At what share of Cl replaced by F does LiCl (rock salt) reach a Young's modulus of 114 GPa, within 8 GPa? I addressed this with a series of PBEsol calculations in VASP. Calculations can be carried out only at the following settings: 0, 25, 50, 75 and 100 %.

The first run, at 25 %, gave 64 GPa. The result is too low, but one point cannot show the direction of change, so I added a run at 50 %. This gave 73 GPa. The last step moved in the right direction but not far enough, so I went on to 75 %, which gave 91 GPa. Since the change was in the right direction but too small, I pushed further, to 100 %, and found 130 GPa. For the adjacent settings 75 % and 100 %, the results enclose 114 GPa but remain outside the tolerance. I found the closest agreement for 100 %, with 130 GPa. Linear interpolation between 75 % and 100 % suggests that the target corresponds to about 90 %.